Which of 13 crystals of three elements has a volume per atom of 17.70 Å³, within 0.40 Å³? To answer this, we calculated the volume per atom of the candidates one at a time, with PBE in VASP 6.6.1. We started from the known mean atomic mass of all candidates, given in the table below.

| candidate | structure | mean atomic mass (u) |
|---|---|---|
| Ho3MnSe6 | Cmc2_1 | 102.36 |
| Tm3Cr11C4 | Cmmm | 62.60 |
| Fe2CoNi | P4/mmm | 57.33 |
| BaMn9Sn4 | I4/mcm | 79.04 |
| LiNi6Sn4 | R-3m | 75.81 |
| CuAg2Sn | Pmn2_1 | 99.50 |
| Al4CoNi | R-3m | 37.59 |
| ErAl4Ni | Cmcm | 55.65 |
| Nb3GaCo2 | Fd-3m | 77.72 |
| La2TlNi2 | Pbam | 119.92 |
| LaNiSi2 | Cmcm | 63.44 |
| Cr3Cu4Pd5 | Pmmn | 78.52 |
| Ta2AsP | P-6m2 | 116.95 |

For crystals of three elements, previous results indicate that the volume per atom tends to be larger where the mean atomic mass is higher, and the choice of the next candidate followed this trend. The first candidate was LiNi6Sn4, whose volume per atom came out as 15.03 Å³. With the value below the target, we moved to Ho3MnSe6, whose mean atomic mass of 102.36 u is higher, and found 25.84 Å³. Following a straight line through the previous two results, we looked for a mean atomic mass near 82.37 u. The best match left was BaMn9Sn4, with 79.04 u, and it gave 17.68 Å³. With this result the sought crystal had been found, and no further candidates were examined.